Among 13 point defects in crystals that contain selenium, the aim is a change in volume per atom of −1.6 % within 0.1 %. Candidates are calculated one after another with r2SCAN+D3(BJ) in the unnamed code. Listed below is the distance to the site's neighbours for each candidate, as found in earlier calculations.

| candidate | crystal structure | defect | mean distance to neighbours (Å) |
|---|---|---|---|
| SrYCuSe3 | Cmcm | 16.7% Pd | 2.5845 |
| Zr2TiSe4S2 | P3m1 | Ta-doped, cell of 36 atoms | 2.5949 |
| HfSn2SeS5 | P3m1 | Te-doped, cell of 36 atoms | 2.8390 |
| GaIn3Te2Se2 | P3m1 | Cd-doped, cell of 32 atoms | 2.7858 |
| GeSe2 | I-42d | In-doped, cell of 48 atoms | 2.5798 |
| NbSnSeS3 | Cm | N-doped, cell of 36 atoms | 1.8344 |
| LiAsSe2 | C2/m | P-doped, cell of 32 atoms | 2.3263 |
| Al8Se5S3 | P3m1 | Cd-doped, cell of 48 atoms | 2.6115 |
| HfTaTeSe3 | Pm | 25% Y | 2.7723 |
| GaInTeSe | R3m | I-doped, cell of 28 atoms | 2.8361 |
| ZnIn2Se4 | I-4 | Ga-doped, +0.75% biaxial strain in the (001) plane, cell of 35 atoms | 2.4493 |
| TaMo3Se2S6 | Pm | Br-doped, cell of 24 atoms | 2.6145 |
| PtSnSeS3 | P3m1 | As-doped, −0.8% biaxial strain in the (0001) plane, cell of 24 atoms | 2.6928 |

Since earlier results for point defects in crystals that contain selenium show a larger change in volume per atom mostly where the distance to the site's neighbours is larger, the candidates are chosen with this in mind.

A first calculation, for Cd-doped Al8Se5S3, yields a change in volume per atom of 0.5 %. Since the result is too high, the next candidate has a smaller distance to the site's neighbours. P-doped LiAsSe2, with 2.3263 Å, gives −0.5 %. With the value above the target, N-doped NbSnSeS3 is tried next for its smaller distance to the site's neighbours of 1.8344 Å. The result is −1.6 %. Since the result falls within the tolerance of the target, this crystal is the answer and the search ends.